Searching crystals of space group C2/m for a target band gap

We search 8 crystals of space group C2/m for one with a band gap of 1.00 eV, within 0.20 eV, computing candidates one by one with SCAN in VASP 6.6.1. The structures had been relaxed beforehand with PBEsol.

The candidates and their known mean atomic masses are as follows.

```
candidate   mean atomic mass (u)
ScInO3                        42
Ti4MoN5                       36
V2Cd2O7                       40
ScGaO3                        33
Cr2CuS4                       42
LaTaSn2O6                     65
Ga2InCu3O6                    45
ScAlO3                        24
```

For crystals of space group C2/m, earlier results mostly pair a higher mean atomic mass with a smaller band gap. Candidates are picked with this in mind.

1. First up is ScGaO3: 4.06 eV.
2. With the result too high, we turn to Ga2InCu3O6, which has a higher mean atomic mass (45 u). Result: 0.95 eV.

This crystal is the one sought, so the search ends after two runs.